**Choosing the biaxial strain in the (0001) plane that gives Sb (R-3m) a target maximum zone-centre phonon frequency without LO shift**

The biaxial strain in the (0001) plane is varied until the maximum zone-centre phonon frequency without LO shift of Sb (R-3m) lies within 0.40 cm⁻¹ of 134.31 cm⁻¹. The maximum zone-centre phonon frequency without LO shift is obtained with WC in SIESTA. Only the settings 0, +0.75, +1.5 and +2.25 % are available for calculation.

Starting at 0 %, the result is 136.40 cm⁻¹.

A value that is too high at the end of the range leaves only one direction open. This was the case for the first run. The next run used +1.5 %. The calculation gave 131.54 cm⁻¹.

A linear estimate from the last two runs places the target near +0.65 %. The run at +0.75 %, the nearest available setting, gives 134.43 cm⁻¹.

The target is met within the tolerance. The search ends with this run.